We determine, through calculations with LDA in GPAW 26.7.0, the strain along [100] under uniaxial stress at which the density of TaCo2Ru (P4/mmm) equals 13.533 g/cm³ within 0.006 g/cm³. Only the settings -1.2, 0, +1.2 and +2.4 % were available for the calculations, and any answer must be drawn from them.

The first run, at 0 %, gives 13.573 g/cm³. The value so far was too high. Because stretching a crystal usually lowers its density, the next run used +2.4 %, which gave 13.484 g/cm³.

From the last two runs, a linear estimate puts the target at roughly +1.1 %. At +1.2 %, the closest setting available, the result is 13.530 g/cm³. This lies within the tolerance, so the search ends here.

Each run described in this section appears in the table below, arranged in the order in which it was made.

| strain (%) | density (g/cm³) |
|---|---|
| 0 | 13.573 |
| 2.4 | 13.484 |
| 1.2 | 13.530 |